At what biaxial strain in the (010) plane does the density of TaW6 (Fmmm) reach 18.22 g/cm³, to within 0.04 g/cm³? This question is addressed here by calculations with PBE in Quantum ESPRESSO. The set of settings at which calculations were possible is limited to -2, -1, 0, +1 and +2 %.

The search begins at 0 %, where the value obtained is 18.62 g/cm³. Given that the present result is too high, and given that stretching a crystal usually lowers its density, the appropriate next setting is +2 %. It gives 18.21 g/cm³. Since this agrees with the target of 18.22 g/cm³ to within the tolerance, the search concludes after two runs. An interpolation between the runs places the exact value of 18.22 g/cm³ at approximately +1.95 %.